We search 14 crystals that contain indium for a transverse speed of sound of 1.888 km/s, within 0.100 km/s. Each candidate needs its own calculation. These use PET-MAD-S 1.6 in UPET.

Earlier calculations give the mean nearest-neighbour distance of every candidate. These values are listed below.

| candidate | mean nearest-neighbour distance (Å) |
|---|---|
| AlIn5As6 (P-4m2) | 2.60 |
| GaInAsN (Cm) | 2.15 |
| InCuTe2 (C2/m) | 2.85 |
| In2SbP (P3m1) | 2.63 |
| InBH4S (F-43m) | 1.65 |
| AlIn5P6 (P3m1) | 2.50 |
| GaInSb2 (R-3m) | 2.92 |
| Al4GaInN6 (Cm) | 1.91 |
| GaIn2B3Sb6 (P3m1) | 2.43 |
| In8Sb3P5 (Pm) | 2.60 |
| LuScInN3 (I4mm) | 2.27 |
| GaInBi2 (R-3m) | 3.01 |
| GaIn5Sb6 (P3m1) | 2.79 |
| GaInBSb3 (Imm2) | 2.53 |

Among crystals that contain indium, a larger mean nearest-neighbour distance mostly goes with a lower transverse speed of sound. This is known from earlier results. It guides the choice of candidates.

In8Sb3P5 is calculated first. Its transverse speed of sound is 2.216 km/s.

The result is above the target. The next candidate should have a larger mean nearest-neighbour distance. We take GaIn5Sb6, whose mean nearest-neighbour distance is 2.79 Å. It gives 1.931 km/s.

The result is close enough to the target. This crystal is the answer.